## Choice of biaxial strain in the plane normal to [001] for a target volume per atom in SnAu (NiAs type)

The question is which biaxial strain in the plane normal to [001] gives SnAu (NiAs type) a volume per atom of 22.45 Å³, allowing a deviation of 0.04 Å³. I answer it with the unnamed code, at the PBEsol level. Only the settings -0.4, 0, +0.34, +0.82 and +4.28 % are open to calculation.

Beginning with 0 %, I get 22.57 Å³. So far the result is too high. It is known that stretching a crystal usually gives it more volume. This points me to -0.4 %, and that run gives 22.46 Å³. With this value inside the tolerance, the search is complete after two runs.